For AlN (wurtzite), which thickness of a film with (10-10) faces gives an electron affinity of 2.864 eV, within 0.010 eV? I find out by running HSE06@PBE calculations in GPAW 26.7.0. For the structures themselves I relied on a prior relaxation with PBE. Keep in mind that the calculations cover just 5.4, 8.1, 10.8 and 13.5 Å. Values in between were not computed.

At 8.1 Å, the first result is 2.809 eV. Too low, but from one point I do not know which way to move. A second run at 13.5 Å gives 2.662 eV. That step moved away from the target, so I switch to the other side, at 5.4 Å. It gives 2.861 eV. That is within the tolerance, which ends the search.